The task is to pick, from 8 crystals that contain arsenic, one with a minimum optical phonon frequency of 78.54 cm⁻¹, allowing 2.00 cm⁻¹ either way. The minimum optical phonon frequency of each candidate is calculated with LAK in VASP, one at a time. Earlier calculations already give the bulk modulus of each candidate, as listed in the following table.

| candidate | structure | bulk modulus (GPa) |
|---|---|---|
| AlAs | wurtzite | 72.94 |
| Al4SbAs3 | Pmm2 | 66.48 |
| Al4As3P | Pmm2 | 77.36 |
| K2Ca2BiAs | P4mm | 22.39 |
| Al3As2P | I-4m2 | 77.66 |
| Al3Sb2As | P3m1 | 57.14 |
| Ca3SbAs | Pmm2 | 31.03 |
| Al2InAsP2 | P3m1 | 76.15 |

Earlier results for crystals that contain arsenic show that those with a higher bulk modulus mostly have a higher minimum optical phonon frequency. We used this to guide our choice of candidates.

We begin the search with Al2InAsP2 and obtain a minimum optical phonon frequency of 82.36 cm⁻¹. Since we are above the target, we look for a lower bulk modulus. For AlAs it is 72.94 GPa, and the result is 84.52 cm⁻¹. The result for AlAs does not fit the rule of thumb, since it lies further from the target than before. More than the bulk modulus must play a part, so we keep searching. Since we are above the target, we look for a lower bulk modulus. For Al4SbAs3 it is 66.48 GPa, and the result is 77.15 cm⁻¹. So this is the crystal that was sought, and the search ends at this point.